# Determination of the thickness of a film with (100) faces that yields a target band gap in InTlS2 (I4/mcm)

We determine the thickness of a film with (100) faces at which the band gap of InTlS2 (I4/mcm) reaches 1.40 eV to within 0.02 eV, using PBEsol calculations performed with GPAW 26.7.0. The geometries used here were obtained from an earlier relaxation with r2SCAN. The set of settings at which runs were possible comprises 3.9, 7.7, 11.6 and 15.5 Å and no others.

At 7.7 Å, the first result is 1.28 eV. This value is too low, and since a single run does not indicate the direction of change, a second run is made at 15.5 Å. It gives 0.93 eV. The last step went in the wrong direction, so the next run is made on the other side, at 3.9 Å. It gives 1.41 eV. With this result inside the tolerance, the search is complete after three runs in total.

A summary of all runs, arranged in the order in which they were made, is provided below.

| thickness (Å) | band gap (eV) |
|---|---|
| 7.7 | 1.28 |
| 15.5 | 0.93 |
| 3.9 | 1.41 |